The task is to find, among 14 films that contain aluminium, one whose band gap is 1.86 eV to within 0.08 eV. Each candidate is calculated separately with PBEsol in VASP.

For each candidate the mean nearest-neighbour distance is already known from earlier calculations:

```
candidate          crystal structure                     film  mean nearest-neighbour distance (Å)
LuAl3(0001)                 P6_3/mmc                    6.9 Å                                2.799
AlInAs2(11-20)                  P3m1                   16.6 Å                                2.495
Al3Sb2As(11-20)                 P3m1                    8.5 Å                                2.553
Al4Co3(110)                     C2/m                   10.9 Å                                2.323
Al5As3P2(100)                  I-4m2                    4.0 Å                                2.346
AlInCdO4(11-20)                  R3m                    6.6 Å                                1.963
Al2InNi2(0001)                     –  10 Å, In at the surface                                2.454
Ta2AlC(11-20)                   R-3m                    9.2 Å                                2.297
ScAlN2(010)                       Cm                   15.4 Å                                1.920
AlIn2N3(010)                    Imm2                   15.2 Å                                1.972
SrLaAl4Ge4(11-20)                  –   8 Å, Sr at the surface                                2.622
Al3GaSb4(11-20)                  R3m                   10.9 Å                                2.651
AlP(110)                 zinc blende                   15.5 Å                                2.350
Al3GaO6(11-20)                   R-3                    7.3 Å                                1.812
```

For films that contain aluminium, earlier results show that mean nearest-neighbour distance and band gap mostly move in opposite directions: a larger mean nearest-neighbour distance usually means a smaller band gap. The choice follows from this. The first candidate is Ta2AlC(11-20), with a band gap of 0.00 eV. Too low. A smaller mean nearest-neighbour distance should help, so the next candidate is Al3GaO6(11-20), with a mean nearest-neighbour distance of 1.812 Å. It gives 3.03 eV. A linear estimate based on the last two results points to a mean nearest-neighbour distance of about 1.999 Å. We take AlIn2N3(010), whose mean nearest-neighbour distance of 1.972 Å is closest among those left, and get 0.59 eV. From a straight line through the two latest results, we expect the target near a mean nearest-neighbour distance of 1.889 Å. The nearest remaining candidate is ScAlN2(010), with 1.920 Å, which gives 1.86 eV. Its value matches the target of 1.86 eV within the tolerance, and the search stops after four runs.